### Control of the lattice parameter a of Ti2SiPbO8 (P3m1) by pressure

We searched for the pressure at which the lattice parameter a of Ti2SiPbO8 (P3m1) equals 5.8370 Å to within 0.0050 Å. All runs used PET-OMAD-S as implemented in UPET. The calculations are limited to 0, 1, 2, 3 and 4 GPa.

The starting point was 0 GPa, which gave 5.8994 Å. So far the result is too high. It is known that pressure usually shortens the lattice parameters. The search therefore moves to 2 GPa. There the value is 5.8518 Å.

A straight line through the last two runs reaches the target at about 2.6 GPa. The nearest available setting is 3 GPa, which gave 5.8284 Å. No available setting meets the tolerance. The results for 2 GPa and 3 GPa, two adjacent settings, lie on either side of 5.8370 Å. The better of these is 3 GPa, giving 5.8284 Å. Interpolating linearly between them, the target would be reached at about 2.6 GPa.